Dependence of the strain normal to the plane of NbMoSi2Ge2 (Pm) on biaxial strain in the (001) plane

Sought: the biaxial strain in the (001) plane that gives NbMoSi2Ge2 (Pm) a strain normal to the plane of -0.508 % ± 0.070 %. Method: PET-OMat-S. Program: UPET. Calculations are available only at -1.5, -0.75, +0.75 and +1.5 %.

An initial calculation at -0.75 % gives 0.381 %. It is known that a crystal that is stretched in a plane usually gets thinner across it. As the value so far is too high, the search continued with +0.75 %. The result was -0.371 %. Since the change was in the right sense but too small, +1.5 % is tried next, giving -0.738 %. No setting meets the tolerance. The neighbouring settings +0.75 % and +1.5 % bracket the target -0.508 %, but neither result is close enough. The closest is +0.75 %, with -0.371 %. Linear interpolation between the two results reaches the target at about +1.03 %.

All runs described above are listed below in the order in which they were carried out.

<table>
<tr><th>strain (%)</th><th>normal strain (%)</th></tr>
<tr><td>-0.75</td><td>0.381</td></tr>
<tr><td>0.75</td><td>-0.371</td></tr>
<tr><td>1.5</td><td>-0.738</td></tr>
</table>